Which of the crystals that contain selenium has the wanted band gap

MS2 calculations in VASP are used to find, among 9 crystals that contain selenium, one with a band gap of 3.655 eV. A result within 0.050 eV counts as a match. Candidates are calculated one by one. PBEsol was used for the preceding structure relaxation.

Each candidate is listed below with its mean atomic mass, which is already known.

| candidate | structure | mean atomic mass (u) |
|---|---|---|
| Ge2TeSe | R-3m | 87.96 |
| Zn5TeSe2S2 | R3m | 67.66 |
| CdSe4S | Pmn2_1 | 76.73 |
| GeSb2Te3Se | Imm2 | 111.13 |
| Pd2TeSe3 | P2_1 | 96.23 |
| Cd2SeS | P-4m2 | 83.96 |
| TaSbSe5 | I4mm | 99.65 |
| NbVSe4 | Cmmm | 76.62 |
| SrSe2C2N2 | C2/c | 42.51 |

Earlier results for crystals that contain selenium show that a higher mean atomic mass mostly goes with a smaller band gap. This guides the choice of candidates.

Zn5TeSe2S2 is calculated first. It gives 0.662 eV.

The result is below the target. The next candidate should have a lower mean atomic mass. SrSe2C2N2, at 42.51 u, gives 3.659 eV.

This crystal is the match. The search took two runs.